## Searching crystals that contain molybdenum for a chosen formation energy

This search goes through 11 crystals that contain molybdenum to find one with a formation energy of -0.79 eV/atom, within 0.02 eV/atom. The formation energy is calculated with PET-OMat-S in UPET 0.3.1, one candidate at a time. Earlier calculations give the mean nearest-neighbour distance of each candidate, listed in the table below.

```
candidate	mean nearest-neighbour distance (Å)
TiMoGe4 (P4/mmm)	2.724
CrMo2N3 (P-6m2)	2.126
TaCo2Mo (Cmmm)	2.656
W5Mo3N8 (Cm)	2.180
Ti3Mo5 (Im-3m)	2.735
TiTaW2Mo4 (R-3m)	2.737
Ti5MoC6 (C2/m)	2.162
NiMoSiGe (P2_1/m)	2.356
Nb2W3Mo2 (C2/m)	2.765
AlMo3 (Immm)	2.665
AlCuMo2 (P4/mmm)	2.629
```

Earlier results for crystals that contain molybdenum show that those with a larger mean nearest-neighbour distance mostly have a higher formation energy. We can use this to guide the choice.

We begin with AlMo3. Its calculated formation energy is -0.10 eV/atom.

Because the result is too high, we choose Ti5MoC6, whose mean nearest-neighbour distance of 2.162 Å is smaller. Its result is -0.78 eV/atom.

This crystal matches the target, which ends the search after two runs.